Calculations with PBEsol in VASP 6.6.1 serve to find the biaxial strain in the (100) plane at which the volume per atom of CuAgPdSn (Pm) equals 15.738 Å³ within 0.030 Å³. No settings other than -2.4, -1.2, 0, +1.2 and +2.4 % were accessible to the calculations.

The initial run at 0 % yields 15.896 Å³.

It is known that stretching a crystal usually gives it more volume. As the current value is too high, the next run uses -2.4 % and gives 15.639 Å³.

A linear estimate from the last two runs puts the target near -1.5 %. The closest setting available is -1.2 %, which gives 15.754 Å³.

With this value inside the tolerance, no further runs are needed.